Finding a crystal with a target minimum direct gap among crystals of space group I4_1/amd

The aim was to find, among 13 crystals of space group I4_1/amd, a crystal whose minimum direct gap is 3.83 eV to within 0.20 eV. Each candidate was calculated separately using PBEsol in Quantum ESPRESSO 7.5. The formation energy of each candidate is known from earlier calculations and is listed below.

```
candidate,formation energy (eV/atom)
TaBiO4,-2.1342
LiGaO2,-2.0311
GaAlN2,-0.7839
YVSe4,-0.9758
MgHfN2,-1.6173
ZrTiO4,-3.2531
ZrCO4,-2.3843
ZnAu2O4,-0.4413
Li4PbN2,-0.1566
ScGaN2,-1.1056
BaLi2O2,-1.9862
HfO2,-3.5954
Li3AlN2,-0.5119
```

Earlier results for crystals of space group I4_1/amd show that those with a higher formation energy mostly have a smaller minimum direct gap, and this is used to guide the choice of candidates. The first candidate is Li4PbN2, with a calculated minimum direct gap of 0.24 eV. Too low, so ZrCO4 was next, as its formation energy of -2.3843 eV/atom is lower. The result was 4.46 eV. A linear estimate from the last two results points to a formation energy near -2.0517 eV/atom. The closest remaining candidate is LiGaO2, at -2.0311 eV/atom, which gives 3.74 eV. The result agrees with 3.83 eV, which identifies this crystal as the one sought.